The question is which of 11 crystals that contain boron has a density of 4.716 g/cm³, within 0.100 g/cm³. The density is calculated for one candidate at a time with rMS-RPBEl in VASP.

Values of mean atomic mass are known in advance for all candidates and are shown below.

| candidate | mean atomic mass (u) |
|---|---|
| Ga3InBSb5 (R3m) | 94.36 |
| ScBN2 (P3m1) | 20.95 |
| AlBN2 (P3m1) | 16.45 |
| AgBS2 (I-42d) | 45.70 |
| InBN2 (P3m1) | 38.41 |
| Ga2BP3 (Imm2) | 40.53 |
| Ga3InBBi5 (R3m) | 137.97 |
| GaBN2 (P3m1) | 27.14 |
| Al2BP3 (Imm2) | 26.28 |
| LiAgB2S4 (I-4) | 33.08 |
| LiBS2 (I-42d) | 20.47 |

Previous results on crystals that contain boron were used as a guide. For these, a higher mean atomic mass has mostly been accompanied by a higher density.

1. For Ga2BP3, taken as the first candidate, 3.892 g/cm³ is obtained.
2. Too low a value is obtained, so the search moves to a higher mean atomic mass. AgBS2, at 45.70 u, gives 4.650 g/cm³.

This is therefore the crystal that was being looked for, with the target of 4.716 g/cm³ met within tolerance.